# Locating the pressure at which CsKCr4As4 (C2/m) attains a target change in volume per atom

At which pressure does the change in volume per atom of CsKCr4As4 (C2/m) come to -5.5 %, within 0.3 %? This question is addressed by PBE calculations performed with SIESTA. The search is restricted to the discrete settings 1, 2, 3 and 4 GPa.

The first calculation, at 2 GPa, gives -3.4 %.

With the result too high and only one point available, the trend cannot be inferred, so we also calculate at 1 GPa, obtaining -1.8 %.

A linear estimate based on the last two runs places the target near 3.3 GPa. The closest setting available is 3 GPa, which yields -4.9 %.

The last step went the right way but stopped short of the target, so 4 GPa is tried next, returning -6.3 %.

The target of -5.5 % is bracketed by the neighbouring settings 3 GPa and 4 GPa, but both results lie outside the tolerance. The best available setting is 3 GPa, which gives -4.9 %, and a straight-line interpolation puts the target at approximately 3.4 GPa.

For reference, the complete set of runs is given below in order of execution.

| pressure (GPa) | change in volume (%) |
|---|---|
| 2 | -3.4 |
| 1 | -1.8 |
| 3 | -4.9 |
| 4 | -6.3 |